The goal is a strain normal to the plane of -1.072 %, within 0.200 %, for CoNiGe2 (Pmn2_1). The setting to adjust is the biaxial strain in the (001) plane, and each run uses PBE in VASP. Runs can only be set up at the following settings: -2, -1, +1 and +2 %.

Starting at -2 %, the result is 2.286 %.
So far the result is too high, and it is known that a crystal that is stretched in a plane usually gets thinner across it. The search therefore continues with -1 % and obtains 1.107 %.
From a linear estimate based on the last two runs, the target lies near +0.8 %. The closest setting we can use is +1 %, giving -1.073 %.
That is close enough to -1.072 % to lie within the tolerance, so the search stops after three runs.